Finding a target maximum zone-centre phonon frequency without LO shift within crystals that contain cadmium

The task is to find, among 13 crystals that contain cadmium, a crystal whose maximum zone-centre phonon frequency without LO shift is 389.71 cm⁻¹, within 20.00 cm⁻¹. Each candidate is calculated in turn with PET-OMat-S as implemented in UPET.

For each candidate, the volume per atom from earlier calculations is given in the table below.

| candidate | structure | volume per atom (Å³) |
|---|---|---|
| ZnCd3Se4 | P-43m | 28.23 |
| MgCdCu2O4 | P3m1 | 12.99 |
| ZnBeCd3Te4Se | C222 | 30.64 |
| CdSnSbN | P3m1 | 25.65 |
| ScVCd2O6 | P4/mmm | 12.29 |
| MnCd4Te4Se | R3m | 34.13 |
| Cd4Pt3 | C2/m | 20.98 |
| Al9CdCoMo | P-6m2 | 16.75 |
| Mg2ZnCdS4 | Pm | 23.09 |
| Mg3Cd3P4 | P-42m | 23.11 |
| Cd2SnTeSe2 | P3m1 | 26.74 |
| CdGeN2 | P3m1 | 14.03 |
| Zn4CdTe4Se | Imm2 | 29.55 |

Earlier results for crystals that contain cadmium show a tendency for the maximum zone-centre phonon frequency without LO shift to be lower when the volume per atom is larger. This is used to guide the selection. Starting with CdSnSbN, we obtain a maximum zone-centre phonon frequency without LO shift of 532.81 cm⁻¹. This is too high, so a crystal with a larger volume per atom comes next: ZnBeCd3Te4Se, whose volume per atom is 30.64 Å³. It gives 397.67 cm⁻¹. No further crystals need to be examined, since this one meets the target within the tolerance.